Here the goal is an in-plane stress of 1.69 GPa for SrMn2As2 (P-3m1), to within 0.20 GPa, by adjusting the biaxial strain in the (0001) plane. I did the calculations with PBE in GPAW 26.7.0. For this I'm restricted to runs at -1.6, -0.8, +0.8 and +1.6 %.

My first run was at -1.6 %, which gives -1.74 GPa. So far the value is too low. We know that more stretching needs more tensile stress, so the next setting I tried was -0.8 %. It gave -0.86 GPa. Fitting a straight line to the last two points puts the target near +1.52 %, so I ran the closest available setting, +1.6 %, and got 1.63 GPa. That falls inside the tolerance, and the search took three runs in total.